### The mean nearest-neighbour distance of SiGe (zinc blende) as a function of the biaxial strain in the (110) plane

For SiGe (zinc blende), the aim is a mean nearest-neighbour distance of 2.404 Å, within 0.001 Å, and the quantity to be varied is the biaxial strain in the (110) plane. The calculations were carried out at the PET-MAD-S 1.6 level in UPET. Calculations are, however, available only at 0, +1.2, +2.4 and +3.6 %, so the answer must be drawn from these settings alone.

At +3.6 %, the calculation yields 2.426 Å.

Because stretching a crystal usually moves its atoms apart, a value that is too high indicates which side of the range to explore. The next run, at +2.4 %, yields 2.419 Å.

A straight line through the last two runs reaches the target at about -0.2 %. The nearest available setting is 0 %, which gives 2.404 Å.

With the target met to within the tolerance, nothing further is required.

All the runs discussed in this section are collected below, in order of execution.

| strain (%) | mean nearest-neighbour distance (Å) |
|---|---|
| 3.6 | 2.426 |
| 2.4 | 2.419 |
| 0 | 2.404 |